### Picking one of the sheets that contain iron by its work function

Which of 9 sheets that contain iron has a work function of 4.245 eV, within 0.100 eV? The work function is computed one candidate at a time with PBE+D3(BJ) in VASP.

Earlier calculations give the mean nearest-neighbour distance of each candidate:

\begin{tabular}{lrr}
\hline
candidate & form & mean nearest-neighbour distance (Å) \\
\hline
NbFeTe3 & 2 layers & 2.657 \\
NbFeSe4 & single layer & 2.442 \\
Fe2TeSe & 2 layers & 2.434 \\
FeRuTeC & 2 layers & 2.175 \\
FeTe & single layer & 2.546 \\
FeCoO4 & single layer & 1.876 \\
Ca2FeClO3 & 2 layers & 2.181 \\
Mn2FeO6 & single layer & 1.905 \\
FeS & single layer & 2.163 \\
\hline
\end{tabular}

Among sheets that contain iron, those with a larger mean nearest-neighbour distance have mostly had a smaller work function in earlier results. That guides which candidate to try.

Mn2FeO6 goes first and gives a work function of 7.251 eV. Above the target. A larger mean nearest-neighbour distance is tried with FeTe (2.546 Å), which gives 4.247 eV. So this one matches 4.245 eV, and the search ends here.